Target: a density of 4.65 g/cm³ (within 0.01 g/cm³) for SrLa2P2Cl2 (Cc). The biaxial strain in the (001) plane is varied and each setting is calculated with PBEsol in VASP 6.6.1. The entries for this crystal cover -1, -0.5, 0, +0.5 and +1 % and no other settings.

Starting at -1 %, the run gives 4.68 g/cm³. The current result is too high, and stretching a crystal usually lowers its density. The search therefore moves to 0 %. This gives 4.62 g/cm³. A linear estimate through the last two points gives about -0.50 %, so the next run is at -0.5 %. It yields 4.65 g/cm³. This value is close enough to 4.65 g/cm³, so no further runs are needed. Total: three runs.

The table below gives every run in the order it was made.

```
strain (%)	density (g/cm³)
-1	4.68
0	4.62
-0.5	4.65
```